# The pressure needed for a given lattice parameter a of V2O3 (R-3m)

To find the pressure at which V2O3 (R-3m) has a lattice parameter a of 6.0885 Å within 0.0008 Å, runs at several settings are calculated with PBE in SIESTA 5.4.2. Calculations are available only at 0, 2, 4 and 8 GPa.

The first run, at 0 GPa, gives 6.0687 Å.

At the first setting, which lies at the edge of the range, the value was too low. The search continues on the only side left, with 4 GPa, and the result is 6.0885 Å. This meets the target of 6.0885 Å within the tolerance, which ends the search.